# Selecting one of the crystals of space group P3m1 that contain selenium by its minimum direct gap

To find which of 11 crystals of space group P3m1 that contain selenium has a minimum direct gap of 0.372 eV within 0.040 eV, I calculated the candidates one by one with PBE+D3(BJ) in the unnamed plane-wave code.

For reference, the candidates and their volume per atom, known from earlier calculations, are:

```
candidate    volume per atom (Å³)
WMoTe2Se2                    21.9
W4Se3S5                      18.3
ZrSn2SeS5                    22.8
TiSn2SeS5                    21.7
Ga8Te2Se3S3                  24.7
HfSn2SeS5                    22.8
W2Se3S                       19.5
Ga2TeSe                      27.3
GaIn3Te2Se2                  31.0
Zr2Se3S                      23.7
Ga4Te2SeS                    26.4
```

For crystals of space group P3m1 that contain selenium, earlier calculations show that the minimum direct gap mostly falls as the volume per atom rises: a larger volume per atom usually comes with a smaller minimum direct gap. This guided my choice.

For the first candidate, W2Se3S, the calculation gives 1.263 eV. Since the result exceeds the target, the next candidate has a larger volume per atom. I took Ga2TeSe (27.3 Å³) and obtained 0.345 eV. With this result, the crystal meets the target value 0.372 eV, and no further candidates were needed.